## The ionisation energy across films that contain tantalum: a search for a set value

Which of 10 films that contain tantalum has an ionisation energy of 5.29 eV, within 0.06 eV, is determined by calculating the ionisation energy of one candidate at a time with PBEsol in VASP.

The band gap of each candidate is known from earlier calculations and is listed below.

```
candidate         crystal structure                     film  band gap (eV)
SrTaNO2(010)                 Pmc2_1                   23.0 Å           1.38
YTaO4(100)                     P2_1                   15.3 Å           2.85
TaCrO4(010)                    Cmmm                    6.6 Å           0.54
TaAlTeO3(001)                     –  10 Å, Te at the surface           0.19
Ba2YTaO6(110)                 Fm-3m                    8.9 Å           2.27
NaTaO3(001)                    Pnma                    8.2 Å           2.31
TaNbAg2O6(11-20)                R-3                    5.5 Å           2.27
LaTaN2O(110)                   Fmmm                    8.4 Å           1.09
TaAgS3(001)                    Pnma                   12.3 Å           0.39
Ta2O5(100)                     Pmmn                    5.8 Å           2.30
```

The selection relies on a trend seen in earlier results for films that contain tantalum: a larger band gap mostly accompanies a higher ionisation energy. Starting with TaAlTeO3(001), the calculated ionisation energy is 4.55 eV. Since the value falls short of the target, the search moves to a larger band gap and takes LaTaN2O(110) (1.09 eV). Its result is 4.72 eV. With the value too low, the next choice is Ba2YTaO6(110), whose band gap of 2.27 eV is larger. The calculation gives 5.31 eV. The value is within the tolerance of the target, so this is the crystal that was looked for, and three runs were needed.